The task is to find the biaxial strain in the (0001) plane that brings the mean nearest-neighbour distance of Sc3Al2N5 (R-3m) to 2.144 Å, within 0.003 Å. Each run is a calculation with PET-OMat-S in UPET. Only the settings -4.5, -3, -1.5 and 0 % can be computed. Values between them are not available.

A first calculation at 0 % yields 2.162 Å.

So far the result is too high. It is known that stretching a crystal usually moves its atoms apart. The search therefore moves to -1.5 %. The value there is 2.144 Å. This is within the tolerance. No further run is needed.